Calculations with PET-OMAD-S, run in UPET, are used here to find the strain along [1-100] under uniaxial stress that brings the volume per atom of ZrTi6N7 (R-3m) to 9.680 Å³ within 0.006 Å³. Here the choice is restricted: a run can be set up at -0.75, 0, +0.75 and +1.5 %, but nowhere else.

A first calculation is made at 0 %. It returns 9.629 Å³. It is well established that stretching a crystal usually gives it more volume. Given that the current value is too low, +0.75 % is the natural next choice, and it yields 9.661 Å³. By a linear estimate from the last two runs, the target lies near +1.20 %. The run at +1.5 %, the nearest setting available, gives 9.693 Å³. Neither +0.75 % nor +1.5 % lands within the tolerance, although these neighbouring settings give results on either side of 9.680 Å³. The nearer one is +1.5 %, with 9.693 Å³. Interpolating in a straight line, the target would be reached at about +1.20 %.